The aim is to identify, among 11 films that contain niobium, a crystal with a density of states near the Fermi level within 0.04 states/eV per atom of 0.70 states/eV per atom. The density of states near the Fermi level is obtained with PBE in GPAW 26.7.0 for a single candidate at a time.

Earlier calculations provide the mean nearest-neighbour distance for every candidate. These values are given in the following table.

| candidate | crystal structure | film | mean nearest-neighbour distance (Å) |
|---|---|---|---|
| Nb3Mn2(110) | – | 12 Å, Mn at the surface | 2.669 |
| NbN(10-10) | – | 8 Å, Nb at the surface | 2.155 |
| HfNbCN(110) | P4/mmm | 4.5 Å | 2.159 |
| NbPS(001) | Immm | 12.0 Å | 2.464 |
| TaNbAl6(010) | C2/m | 3.9 Å | 2.657 |
| Ta2NbCo9(0001) | P-3m1 | 6.3 Å | 2.521 |
| TiTaNbC3(110) | I4mm | 8.9 Å | 2.121 |
| TiNbSi2(100) | Immm | 7.2 Å | 2.575 |
| TiNb3Mn2(0001) | – | 11 Å, Ti at the surface | 2.635 |
| NbMnB2(010) | Amm2 | 9.6 Å | 2.004 |
| NbNiSi(101) | P4_2/mmc | 6.6 Å | 2.373 |

Among films that contain niobium, a larger mean nearest-neighbour distance has generally gone together with a higher density of states near the Fermi level in earlier results, and the search makes use of this.

The first candidate is TaNbAl6(010), for which the density of states near the Fermi level comes out as 0.90 states/eV per atom.

The value lies above the target. The search therefore turns to TiNbSi2(100), whose mean nearest-neighbour distance of 2.575 Å is smaller, and obtains 0.69 states/eV per atom.

Its value lies within the tolerance, and this crystal is accordingly the one that was sought. The search required two runs.